# The hunt for a set band gap among crystals of three elements

Calculations with HSE06 in VASP are made one candidate at a time, to find which of 16 crystals of three elements has a band gap of 2.337 eV, within 0.200 eV. Structural relaxation was done beforehand, with r2SCAN. Already on hand for all candidates is the mean atomic mass, given below.

| candidate | structure | mean atomic mass (u) |
|---|---|---|
| YNbO4 | P2/c | 41 |
| Ga3B2N5 | I-4m2 | 30 |
| TlBiSe2 | R-3m | 143 |
| RbIO3 | R3m | 52 |
| BeCd2Se3 | P3m1 | 78 |
| NaNiO2 | C2/m | 28 |
| Ta2PdO6 | P-42_1m | 63 |
| SnSiO4 | P-3m1 | 35 |
| Y4SiO8 | C2/m | 39 |
| K2SnCl6 | Fm-3m | 46 |
| MgSnSb2 | R3m | 97 |
| HfVO4 | Pmc2_1 | 49 |
| YScN2 | C2/m | 40 |
| AlGa4N5 | R3m | 38 |
| GaTlSe2 | I4/mcm | 108 |
| SrZn2As2 | P-3m1 | 74 |

For crystals of three elements, earlier calculations suggest that the band gap is mostly smaller when the mean atomic mass is higher. The choice of candidates follows that trend. Starting with BeCd2Se3, the calculation gives 1.879 eV. To bring the value up, a crystal with a lower mean atomic mass is chosen: SrZn2As2, at 74 u. It gives 1.173 eV. The result for SrZn2As2 moved away from the target, against the rule of thumb, so mean atomic mass is not all that counts. The search goes on. To bring the value up, a crystal with a lower mean atomic mass is chosen: HfVO4, at 49 u. It gives 2.294 eV. This crystal fits, and the search ends here.